### Among crystals that contain aluminium, a crystal with the right band gap

This search aims to find which of 10 crystals that contain aluminium reaches a band gap of 0.64 eV, to within 0.09 eV. The calculations use LDA in SIESTA, one crystal after another. The structures themselves were not optimized in this step but had already been relaxed with PBE.

For every candidate, the mean atomic mass is known in advance and given in the following table.

```
candidate     structure  mean atomic mass (u)
YScAl4N6             Cm                  27.2
ScAlGa6O12           P1                  34.1
Sc2AlInN4          C2/m                  36.0
Al2Ga3As5          Imm2                  63.8
YZr2Al3Ni3         Ima2                  58.7
Al2In2SbAs3        Fmm2                  78.8
AlGaIn3Sb3N2         Cm                  83.4
Ti2AlCo             R3m                  45.4
Rb2Al2Bi2O7       P-3m1                  58.1
Sc2AlGaN4            Cm                  30.3
```

Among crystals that contain aluminium, the mean atomic mass and the band gap tend to move in opposite directions in earlier results, so a higher mean atomic mass points to a smaller band gap. This helps decide where to look. The first candidate is ScAlGa6O12, and its band gap comes out at 2.31 eV. That is too high, so the next candidate should have a higher mean atomic mass: Al2Ga3As5, with 63.8 u. It gives 0.63 eV. With that, the target of 0.64 eV is met within the tolerance, and the search has found its crystal after two runs.